Problem: which of the 12 crystals of three elements has a formation energy of -0.5658 eV/atom, to within 0.1000 eV/atom? The formation energy is calculated with MACE-MPA-0+D3(BJ) in MACE, one candidate at a time. For reference, earlier calculations provide the mean nearest-neighbour distance of every candidate:

| candidate | structure | mean nearest-neighbour distance (Å) |
|---|---|---|
| ZrHfO4 | P2_1/c | 2.092 |
| ScAlN2 | Pna2_1 | 1.926 |
| HfSnO4 | P-4m2 | 2.054 |
| In5AsP4 | I-4m2 | 2.573 |
| MgPbO2 | Amm2 | 2.165 |
| Al2AsP | R3m | 2.381 |
| BiSb3S6 | Cm | 2.687 |
| Ga5SbAs4 | R3m | 2.470 |
| Zn2BrN | Pnma | 2.067 |
| MgGe3O7 | C2 | 1.790 |
| LaCuO2 | R-3m | 1.964 |
| AlInO3 | Cm | 1.907 |

In earlier results for crystals of three elements, the mean nearest-neighbour distance and formation energy mostly rise together, a larger mean nearest-neighbour distance going with a higher formation energy. This shapes the choice.

Starting with MgGe3O7, the calculated formation energy is -2.0586 eV/atom. Too low. We therefore take MgPbO2, whose mean nearest-neighbour distance is larger (2.165 Å), and obtain -1.7606 eV/atom. The value is too low. Moving to a larger mean nearest-neighbour distance, Ga5SbAs4 (2.470 Å) gives -0.2565 eV/atom. A straight line through the last two results puts the target at a mean nearest-neighbour distance of about 2.407 Å. Of those left, Al2AsP is nearest (2.381 Å) and gives -0.4967 eV/atom. This is the crystal we were looking for, so the search ends here.